We wish to know the biaxial strain in the (0001) plane at which the Young's modulus of AlBAs2 (R3m) comes to 143.43 GPa, give or take 0.60 GPa. Calculations with PBEsol, carried out in Quantum ESPRESSO, will settle the question. It should be borne in mind that the computations are limited to -0.8, 0, +0.8 and +1.6 %.

The first run, at 0 %, gives 147.15 GPa.

This is too high, and a single run cannot tell us which way to go, so a second run is made at +1.6 %. It gives 138.95 GPa.

The straight line through the last pair of points crosses the target at about +0.73 %, so the next run is at +0.8 %, the nearest setting. It yields 143.10 GPa.

That result is close enough to the target of 143.43 GPa, and the search ends after three runs.

All of the calculations discussed so far are summarised below, in the order in which they were made.

```
strain (%)  Young's modulus (GPa)
0                          147.15
1.6                        138.95
0.8                        143.10
```